The task: find the pressure that gives Ba2HfTiO6 (P4/mmm) a minimum direct gap of 2.500 eV, within 0.009 eV. We calculate with PBE in CP2K. The runs exist for 0, 3, 6, 9 and 12 GPa, and for no other settings.

We start at 0 GPa. The result is 2.321 eV. With the first run placed at the extreme end of the range and its result too low, the search could only move in one direction. 3 GPa was therefore tried next, giving 2.371 eV. Fit a straight line to the last two points. It predicts the target at about 10.7 GPa. At 12 GPa, the nearest setting, we obtain 2.497 eV. The result is within the tolerance, so no further run is needed.

For reference, the table collects all runs in order.

| pressure (GPa) | minimum direct gap (eV) |
|---|---|
| 0 | 2.321 |
| 3 | 2.371 |
| 12 | 2.497 |